# Finding the pressure that gives BP (wurtzite) the wanted minimum optical phonon frequency

For BP (wurtzite), I'm looking for the pressure that gives a minimum optical phonon frequency of 206.7 cm⁻¹ ± 0.2 cm⁻¹, using vdW-DF-cx in SIESTA. Calculations were possible at 0, 1.5, 3 and 6 GPa, and at no other settings.

First run at 0 GPa: 207.2 cm⁻¹. First run: an extreme setting, and the value is too high. There is nothing further out in that direction, so the search moves the other way. 3 GPa gives 203.5 cm⁻¹. With the target bracketed by 0 GPa and 3 GPa, 1.5 GPa is the next setting to try, and it gives 206.6 cm⁻¹. Good enough. The search ends here, after three runs in total. An interpolation between runs puts exactly 206.7 cm⁻¹ at about 1.25 GPa.

A summary of each run follows, listed in the order it was done.

\begin{tabular}{lr}
\hline
pressure (GPa) & min. optical phonon at Γ (cm⁻¹) \\
\hline
0 & 207.2 \\
3 & 203.5 \\
1.5 & 206.6 \\
\hline
\end{tabular}